To find the share of Se replaced by Te that brings the lattice parameter b of TiSe3 (P2_1/m) to 3.7198 Å (within 0.0100 Å), I ran a series of rev-vdW-DF2 calculations in VASP. Keep in mind that I can only compute at 0, 33.3, 50, 83.3 and 100 %.

First I tried 0 %. That gives 3.5227 Å. A run at one limit of the range gave a value that is too low. The search can only move inward from there. Next comes 33.3 %, with a result of 3.5706 Å.

The change was in the right direction, just too small, so the next run was at 50 %, which gives 3.6082 Å. The straight line through the last two results hits the target around 100 %. The closest setting is 100 %, and that gives 3.7191 Å. 100 % meets the target with 3.7191 Å, so I stopped there after four runs.